The task is to locate the share of Hf replaced by Zr for which the lattice parameter a of Hf2Pd (I4/mmm) equals 3.2569 Å, with a tolerance of 0.0006 Å. All runs use PBEsol in Quantum ESPRESSO. Because the runs were restricted to 0, 5.56, 10 and 25 %, intermediate settings are not considered here.

A first calculation is made at 5.56 % and gives 3.2603 Å. This is above the target, and a single run does not show in which direction to move, so a second run is made at 0 %. It gives 3.2572 Å. With this value inside the tolerance, no further runs are needed.